Finding a crystal with a chosen band gap among crystals of space group P2_1/m

Our question: which of 9 crystals of space group P2_1/m has a band gap of 2.9 eV, within 0.1 eV? We calculate the band gap for one candidate at a time, with PBE0@PBE in GPAW. The structures used here were not relaxed with the same method. They had been relaxed with rev-vdW-DF2 first.

Below is the known mean atomic mass of each candidate.

| candidate | mean atomic mass (u) |
|---|---|
| WMoO6 | 47 |
| Pb3TeO6 | 85 |
| MoO3 | 36 |
| PbSeO3 | 67 |
| Pb3SO6 | 75 |
| GeSnSeS | 76 |
| GeSnSe2 | 87 |
| Pb3SeO6 | 80 |
| Sn2SeS | 87 |

For crystals of space group P2_1/m, past results show a trend. When the mean atomic mass is higher, the band gap is mostly smaller. We let this guide the search. The first candidate is Pb3SO6. Its band gap comes out at 4.5 eV. Above the target, so the next candidate should have a higher mean atomic mass. GeSnSe2, at 87 u, gives 1.6 eV. Draw a straight line through the last two results. It puts the target at a mean atomic mass of about 82 u. Of the candidates left, Pb3SeO6 comes nearest, at 80 u. It gives 4.0 eV. A linear estimate from the last two results points to a mean atomic mass near 83 u. The closest remaining candidate is Pb3TeO6, with 85 u. Its result is 2.9 eV. That is our crystal. In total we made four runs.